**Finding the strain along [001] under uniaxial stress that gives Ni5Ge3 (C2/c) a chosen density**

For Ni5Ge3 (C2/c), we search for the strain along [001] under uniaxial stress that gives a density of 8.92 g/cm³, within 0.01 g/cm³, using PBEsol as implemented in VASP. We compute this quantity only at -2, -1, 0, +1 and +2 %.

The first run, at 0 %, gives 8.85 g/cm³. So far the value is too low. The known trend that stretching a crystal usually lowers its density points toward -2 %, and the run there produces 8.91 g/cm³. This run satisfies the tolerance and completes the search.